This search seeks the biaxial strain in the (0001) plane for which In6WO12 (R-3) has a minimum direct gap of 2.10 eV, with a tolerance of 0.01 eV. Each run is a PBEsol calculation performed in GPAW 26.7.0. Within this study, a crystal can be evaluated at 0, +1.5, +3 and +4.5 % only.

The first run, at 0 %, gives 2.14 eV. The first run used the extreme setting, and the value it gave is too high. Only settings on one side of the range remain, so +1.5 % is tried next. It gives 2.10 eV. The target is reached at +1.5 %, where the calculated value is 2.10 eV.